Using the unnamed code with r2SCAN, candidates among 8 crystals of three elements are calculated one by one until one has a volume per atom of 14.6 Å³, within 0.2 Å³.

Already available for all candidates is the mean atomic mass:

| candidate | structure | mean atomic mass (u) |
|---|---|---|
| SrHfO3 | P6_3/mmc | 62.8 |
| TiSi2C3 | I-4m2 | 23.3 |
| ZrCuSi2 | P4/nmm | 52.7 |
| TaWMo | P3m1 | 153.6 |
| Ta3VO10 | Amm2 | 53.8 |
| Zr4CN2 | I4/mmm | 57.8 |
| Mg5ZnO6 | Amm2 | 23.6 |
| LiIn2Ag2 | R-3m | 90.5 |

Earlier results for crystals of three elements show that those with a higher mean atomic mass mostly have a larger volume per atom. This guides the choice. For TiSi2C3, taken first, the volume per atom is 11.3 Å³. To bring the value up, SrHfO3 is chosen (mean atomic mass 62.8 u, higher). Result: 14.5 Å³. SrHfO3 meets the target with 14.5 Å³, after two runs.